## Adjusting strain along [001] under uniaxial stress to reach a target minimum direct gap in W3MoO12 (P4)

Using PBE0@PBE in GPAW 26.7.0, runs on W3MoO12 (P4) are made at several values of strain along [001] under uniaxial stress until the minimum direct gap comes to 2.95 eV, within 0.01 eV. Structural relaxation was carried out separately, with PBEsol, before the present calculations. The accessible settings are limited to -2, -1, 0, +1 and +2 %, and the answer is therefore confined to these values.

Starting at −2 %, the calculation yielded 2.91 eV. Since the first run already sat at the end of the range and fell short of the target, the only settings left to test are on the opposite side. Setting 0 % was taken next and gave 2.98 eV. A straight line through the last two runs reaches the target at about −0.9 %. The nearest available setting, −1 %, gave 2.95 eV. This result falls within the accepted tolerance around the target of 2.95 eV. No further setting was tested.